**Screening crystals of space group I-4 that contain selenium for a specified Young's modulus**

Which of 8 crystals of space group I-4 that contain selenium has a Young's modulus of 65.8 GPa, within 1.0 GPa? To find out, the Young's modulus was calculated for one candidate after another with Stillinger-Weber in LAMMPS. For each of the candidates, the volume per atom is known from previous calculations. These values are given below.

```
candidate   volume per atom (Å³)
Zn5Te4Se                  27.166
Cd5Te4Se                  32.620
ZnHg4Te4Se                31.428
Zn4TeSe2S                 23.543
Hg5Te4Se                  32.514
Cd4TeSeS2                 27.646
CdHg4Te4Se                32.577
Cd4HgSe5                  27.773
```

The choice of candidates was guided by earlier results for crystals of space group I-4 that contain selenium, in which a larger volume per atom is mostly accompanied by a lower Young's modulus.

The first candidate is ZnHg4Te4Se, and its Young's modulus comes out as 43.1 GPa. As this is too low, a crystal with a smaller volume per atom was needed, and Zn5Te4Se, at 27.166 Å³, gives 65.2 GPa. The result is within the tolerance of the target, which means this is the crystal being looked for. The search took two runs.